**Choosing the thickness of a film with (110) faces that gives MgHgTe2 (I-42d) a target electron affinity**

For MgHgTe2 (I-42d), we look for the thickness of a film with (110) faces at which the electron affinity comes to 4.206 eV, allowing a deviation of 0.020 eV. Each run uses LDA in CP2K 2026.2. These values were computed on structures relaxed beforehand with HSE06. Calculations are available only at the following settings: 6.8, 9.1, 11.4 and 13.7 Å.

Starting at 13.7 Å, the calculation yields 4.292 eV.

Our first choice was an extreme setting, and it produced a value that is too high. Only one side of the range is left to search. Running 11.4 Å gives 4.196 eV. Here the result meets the target within the tolerance, and the search is complete after two runs.